This search goes through 12 crystals of space group R-3m that contain chlorine for a mean nearest-neighbour distance of 3.008 Å, within 0.030 Å. MACE-MPA-0 calculations in MACE 0.3.16 treat one candidate at a time.

For every candidate the mean atomic mass is known in advance:

\begin{tabular}{lr}
\hline
candidate & mean atomic mass (u) \\
\hline
Rb2LiLuCl6 & 56.55 \\
Na2ICl & 52.08 \\
Cu2ICl & 72.36 \\
Na2HCl & 20.61 \\
K2LiLuCl6 & 47.28 \\
K3NaCrCl6 & 36.82 \\
SnPbCl4 & 77.95 \\
Li2HCl & 12.58 \\
Cs2LiLuCl6 & 66.04 \\
Li5NCl2 & 14.95 \\
K2BrCl & 48.39 \\
Li4ICl3 & 32.63 \\
\hline
\end{tabular}

The choice is guided by earlier results for crystals of space group R-3m that contain chlorine: where the mean atomic mass is higher, the mean nearest-neighbour distance is mostly larger as well. The search starts with Li5NCl2, which gives 2.191 Å. Too low. Next comes Cu2ICl, with a higher mean atomic mass of 72.36 u. Result: 2.696 Å. Since the value is too low, SnPbCl4 is tried next for its higher mean atomic mass of 77.95 u. It gives 3.029 Å. The result lies within the tolerance, so this is the crystal being sought.